Which of the crystals that contain bromine has the wanted effective hole mass

Among 14 crystals that contain bromine, we look for an effective hole mass of 1.21 mₑ with a tolerance of 0.06 mₑ. The effective hole mass of each candidate is calculated with PBE in VASP, one at a time. Each candidate's band gap is known from earlier calculations. The values are:

<table>
<tr><th>candidate</th><th>band gap (eV)</th></tr>
<tr><td>K3BrCl2 (P-3m1)</td><td>4.466</td></tr>
<tr><td>Na12I2BrClO4 (I4/mmm)</td><td>1.942</td></tr>
<tr><td>AgBr (zinc blende)</td><td>1.126</td></tr>
<tr><td>Cs3K3Br2O2 (Fmmm)</td><td>0.481</td></tr>
<tr><td>Au2BrCl (I4_1md)</td><td>1.991</td></tr>
<tr><td>SrCaBrCl3 (R3m)</td><td>4.835</td></tr>
<tr><td>Pb2BrClF2 (P4mm)</td><td>3.025</td></tr>
<tr><td>K2Zn3P2Br2 (Ima2)</td><td>2.161</td></tr>
<tr><td>LiInBr2 (P4/mmm)</td><td>1.208</td></tr>
<tr><td>K2CuBr2Cl (P3m1)</td><td>1.303</td></tr>
<tr><td>Cs2InBiBr5Cl (I4mm)</td><td>0.949</td></tr>
<tr><td>KTlBr2 (P-3m1)</td><td>3.240</td></tr>
<tr><td>CsGeI2Br (C2)</td><td>1.501</td></tr>
<tr><td>Na4Br3F (Pm-3m)</td><td>4.163</td></tr>
</table>

For crystals that contain bromine, earlier results give a useful rule: when the band gap is larger, the effective hole mass is mostly larger too. The choice below follows this rule.

First, Pb2BrClF2 is calculated. The result is an effective hole mass of 1.34 mₑ. Too high. Following the rule of thumb, we pick K2Zn3P2Br2, with a smaller band gap of 2.161 eV. The result is 1.17 mₑ. This crystal meets the target of 1.21 mₑ within the tolerance. The search ends here, after two runs.